**Selection of a crystal from films that contain magnesium by its electron affinity**

The question is which of 14 films that contain magnesium has an electron affinity of 3.339 eV, within 0.050 eV. The electron affinity is calculated with LDA in GPAW 26.7.0, one candidate at a time. Each crystal structure was first relaxed with r2SCAN. The present values were calculated afterwards.

Input data: the band gap of each candidate, from earlier calculations.

| candidate | crystal structure | film | band gap (eV) |
|---|---|---|---|
| MgO(11-20) | wurtzite | 6.6 Å | 3.0 |
| Mg2SeS(100) | Pmmn | 9.4 Å | 0.9 |
| MgHf2O5(001) | Cmcm | 15.5 Å | 3.6 |
| Mg3HgSe2S2(11-20) | P3m1 | 10.4 Å | 1.7 |
| MgZnO2(11-20) | P-6m2 | 7.0 Å | 1.3 |
| MgScGa(110) | half-Heusler | 9.0 Å | 0.2 |
| MgZn2Te3(11-20) | P3m1 | 8.7 Å | 1.9 |
| MgZnTe2(11-20) | P3m1 | 8.8 Å | 2.1 |
| MgCd2Te2Se(11-20) | P3m1 | 8.9 Å | 1.6 |
| MgS(001) | rock salt | 12.9 Å | 2.5 |
| MgSe(110) | zinc blende | 16.8 Å | 2.5 |
| Mg2Si(111) | antifluorite | 3.7 Å | 0.7 |
| MgPbTeSe(11-20) | R3m | 6.4 Å | 0.7 |
| MgZn2CdS4(010) | Cm | 9.8 Å | 2.3 |

For films that contain magnesium, earlier results link the band gap to the electron affinity. A larger band gap mostly means a smaller electron affinity. Candidates are chosen accordingly.

MgPbTeSe(11-20) is calculated first. It gives 4.213 eV.

The last result is too high. A crystal with a larger band gap is next. This is MgZn2Te3(11-20), with a band gap of 1.9 eV. It gives 3.743 eV.

Linear estimate: band gap of about 2.9 eV. Nearest remaining candidate: MgO(11-20), at 3.0 eV. Result: 2.990 eV.

Since the value is too low, MgS(001) follows. Its band gap of 2.5 eV is smaller. The calculation gives 3.349 eV.

The tolerance is met. This crystal is the result of the search.